The density of TiFe2BiO6 (R3) was to be brought to 6.617 g/cm³, within 0.010 g/cm³, by choosing the pressure. Each run used PET-OMat-S in UPET. Runs were possible only at 0, 1.5, 3 and 6 GPa.

The first run, at 1.5 GPa, gave 6.417 g/cm³. The value so far was too low. Since pressure raises the density, the next run used 3 GPa, which gave 6.485 g/cm³.

A straight line through the last two runs reached the target at about 5.9 GPa. The nearest available setting, 6 GPa, gave 6.616 g/cm³. As this lay within the tolerance, the search stopped here, having used three runs.